Searching among crystals of three elements for a chosen minimum direct gap

We look for a crystal with a minimum direct gap of 3.5 eV, within 0.1 eV, among 10 crystals of three elements. Each candidate is calculated separately with LDA, using SIESTA.

The table below gives the mean nearest-neighbour distance of each candidate, taken from earlier calculations.

```
candidate  structure  mean nearest-neighbour distance (Å)
HgPbS2          P3m1                                2.601
AuIrS2          R-3m                                2.306
AlGa2Sb3        Imm2                                2.637
ScAl5N6         P3m1                                1.898
NaNbO3           R3m                                2.030
Hf3TiO8        I-42m                                1.963
Mg2SiO4       spinel                                1.773
MgCdS2         I-42d                                2.443
GaAl3As4         R3m                                2.449
HfTiO4        I4_1md                                1.949
```

Among crystals of three elements, a larger mean nearest-neighbour distance has mostly gone together with a smaller minimum direct gap in earlier results, and the search uses this as a guide.

The search starts with MgCdS2. Its calculated minimum direct gap is 2.3 eV. Since the last result is too low, AuIrS2 is chosen next for its smaller mean nearest-neighbour distance of 2.306 Å. The calculation gives 1.3 eV. The result for AuIrS2 went in the opposite direction to what the rule of thumb suggests, so the mean nearest-neighbour distance is not the whole story. We go on with the search. As the result falls short of the target, we turn to a crystal with a smaller mean nearest-neighbour distance, namely Mg2SiO4 (1.773 Å), which yields 5.1 eV. A straight line through the last two results puts the target at a mean nearest-neighbour distance of about 1.997 Å. Of the candidates left, NaNbO3 (2.030 Å) comes nearest, and it gave 3.0 eV. A straight line through the last two results puts the target at a mean nearest-neighbour distance of about 1.969 Å. Of the crystals left, Hf3TiO8 comes nearest (1.963 Å), and it gives 3.5 eV. This crystal is therefore the one that was looked for, and the search ends here.